### Tuning the strain normal to the plane of YSc2InN4 (Pmm2) through the biaxial strain in the (001) plane

Which biaxial strain in the (001) plane gives YSc2InN4 (Pmm2) a strain normal to the plane of -0.52 %? A result within 0.10 % counts as a hit. Runs are made with r2SCAN in VASP 6.6.1. Settings in between cannot be run. The allowed settings are -2, -1, +1 and +2 %.

The first setting tried is +2 %. It yields -0.98 %. Our value is too low. It is known that a crystal that is stretched in a plane usually gets thinner across it. This points to -1 % as the next setting. With -1 %, the value is 0.56 %. By a straight line through the last two points, the target lies at about +1.1 %. We run at +1 %, the nearest setting. This gives -0.51 %. This result matches -0.52 % within the tolerance. So the search is complete.